Determination of the biaxial strain in the (11-20) plane at which GeSnSe2 (R-3m) attains a target volume per atom

Calculations with PET-OMat-S in UPET were used to find the biaxial strain in the (11-20) plane that brings the volume per atom of GeSnSe2 (R-3m) to 25.702 Å³ within 0.090 Å³. Calculations are available only at -3, -1.5, 0, +1.5 and +3 %.

A first run was made at 0 %. It gives 25.209 Å³. It is known that stretching a crystal usually gives it more volume. As the value so far is too low, the next run used +3 % and yielded 26.158 Å³. The last two results, connected by a straight line, meet the target at about +1.6 %. At +1.5 %, the closest available setting, the result is 25.691 Å³. This value lies within the tolerance of the target, and the search stops here.

The runs described above are listed below in the order in which they were performed.

```
strain (%)  volume per atom (Å³)
0                         25.209
3                         26.158
1.5                       25.691
```